Choice of biaxial strain in the (0001) plane for a target band gap in GePbB2O6 (R-3)

For GePbB2O6 (R-3), the band gap is to be brought to 3.619 eV, within 0.008 eV, by choice of biaxial strain in the (0001) plane. Each run is a calculation with PBE in GPAW 26.7.0. Only the following settings are available for calculation: -1.5, -1, -0.5 and 0 %.

First run: 0 %, result 3.516 eV. The first run, made at the end of the available range, gave too low a value. This leaves the settings on one side only. Of these, -1 % is next, and it yields 3.619 eV. The tolerance is met, so no further run is needed.